The pressure is varied until the band gap of LaLuAl2O6 (P-3m1) lies within 0.020 eV of 3.639 eV. The band gap is obtained with PBEsol in GPAW 26.7.0. Only the settings 0, 5, 10, 15 and 20 GPa are available for calculation.

The search starts at 0 GPa, which gives 3.201 eV. At the starting setting, which lies at one end of the range, the value came out too low. All remaining candidates lie on one side of this setting. Of these, 10 GPa was run next. Its result is 3.448 eV. A linear estimate gives about 17.7 GPa. The nearest setting that can be used is 20 GPa. It gives 3.648 eV. This is within the tolerance. The search is complete.